Exercise: choosing among crystals that contain selenium by band gap

Exercise: which of 8 crystals that contain selenium has a band gap of 1.18 eV, within 0.05 eV? The band gap is calculated with RPBE+D3 in GPAW, one candidate at a time. Before these calculations, the crystal structures were relaxed with PBE+D3(BJ).

For each candidate, the mean atomic mass is given:

```
candidate      structure  mean atomic mass (u)
Al8Se5S3            P3m1                 44.18
Ga8Se5S3            P3m1                 65.55
In8Se5S3            P3m1                 88.10
SnSe2             P6_3mc                 92.22
Ga2Ag2TeSe3         P3m1                 89.96
Sb2Te2Se            R-3m                115.54
CuSbSe2             Pnma                 85.81
Ga9In3TeSe2S9       P31m                 64.42
```

Earlier results for crystals that contain selenium show mean atomic mass and band gap mostly moving in opposite directions: a higher mean atomic mass, a smaller band gap. The next candidate is chosen accordingly.

The search begins with Sb2Te2Se, giving 0.00 eV.

The result is below the target, so we move to a lower mean atomic mass and take Ga8Se5S3, at 65.55 u. Result: 1.16 eV.

This is the crystal sought, found after two runs.